**Tuning the mean nearest-neighbour distance of BaZrO3 (cubic perovskite) through the biaxial strain in the (111) plane**

For BaZrO3 (cubic perovskite), we search for the biaxial strain in the (111) plane that gives a mean nearest-neighbour distance of 2.281 Å, within 0.002 Å, using optB88-vdW as implemented in CP2K. We compute this quantity only at -2, -1, 0, +1 and +2 %.

At -2 %, the calculation yields 2.268 Å. The value so far is too low. Since stretching a crystal usually moves its atoms apart, the next run uses -1 %, which gives 2.281 Å. With this value inside the tolerance around the target of 2.281 Å, the search concludes.